**Tuning the lattice parameter c of TaVS5 (I4mm) through the pressure**

Which pressure puts the lattice parameter c of TaVS5 (I4mm) at 10.8504 Å, allowing 0.0200 Å either way? Runs with PBEsol in CP2K 2026.2 provide the answer. The calculations could be run only at 0, 0.5, 1 and 2 GPa.

The search begins at 0 GPa, which gives 11.0165 Å. The result is too high. Basic physics says that pressure usually shortens the lattice parameters. This makes 1 GPa the sensible next setting. It returns 10.8434 Å. The value falls within the tolerance. With two runs, the search is complete. Interpolating between the calculated points gives about 0.960 GPa for exactly 10.8504 Å.